## Finding the biaxial strain in the (0001) plane that brings ScAlN2 (P-3m1) to a chosen density

This search asks which biaxial strain in the (0001) plane gives ScAlN2 (P-3m1) a density of 4.221 g/cm³, to within 0.008 g/cm³. Each step is a PET-OMAD-S calculation in UPET. Only the settings -0.75, 0, +0.75 and +1.5 % are available for calculation.

At 0 %, the calculation returns 4.271 g/cm³. The value so far is too high. Since stretching a crystal usually lowers its density, the next run moves to +1.5 %, which gives 4.167 g/cm³.

Drawing a straight line through the two latest points puts the target near +0.72 %. At +0.75 %, the nearest setting we can use, the value is 4.218 g/cm³. This result lies close enough to the target of 4.221 g/cm³, and the search ends after three runs.